We want to find the biaxial strain in the (0001) plane at which NbN (NiAs type) has a Fermi velocity of 4.520 ×10⁵ m/s, give or take 0.010 ×10⁵ m/s. The runs use revPBE in FLEUR MaX-R8.1. The crystal structures had been relaxed with PBEsol before these calculations. Only the settings -2.4, -1.2, 0, +1.2 and +2.4 % can be computed, and the search is restricted to these values.

A first run at 0 % yields 4.749 ×10⁵ m/s.

Too high so far. We need a second point to see the trend, and a run at +2.4 % gives 4.811 ×10⁵ m/s.

The last step went the wrong way, so we try -1.2 %, on the other side. It gives 4.646 ×10⁵ m/s.

We moved in the right direction, but not far enough. The next run is at -2.4 %, further on, and gives 4.526 ×10⁵ m/s.

At -2.4 % we obtain 4.526 ×10⁵ m/s, close enough to 4.520 ×10⁵ m/s. That ends the search after four runs.